For ZrTi2GeO8 (Cm), we look for the pressure at which the lattice parameter c comes to 7.52 Å, within 0.01 Å. Each run is a calculation with rigid-ion Morse in LAMMPS 22 Jul 2025. Calculations are available only at the following settings: 0, 2.5, 5 and 10 GPa.

The first run, at 0 GPa, gives 7.59 Å.

The value so far is too high. Since pressure usually shortens the lattice parameters, the next setting should lie on the side this indicates, so we try 2.5 GPa. It gives 7.57 Å.

A straight line through the last two runs reaches the target at about 8.8 GPa. The nearest available setting is 10 GPa, which gives 7.52 Å.

The result lies within the tolerance, so no further runs are needed.